Finding the biaxial strain in the (0001) plane that gives Zr4AlCdC2 (P-6m2) a chosen mean nearest-neighbour distance

The question is which biaxial strain in the (0001) plane brings the mean nearest-neighbour distance of Zr4AlCdC2 (P-6m2) to 2.516 Å, within 0.001 Å. Calculations with PBE in GPAW answer it. The set of possible settings is limited to -1.5, -0.75, 0, +0.75 and +1.5 %.

At 0 %, the first result is 2.502 Å. The value so far is too low. It is known that stretching a crystal usually moves its atoms apart. This points to +1.5 %. The run there gave 2.516 Å. This is within the tolerance. The search ends.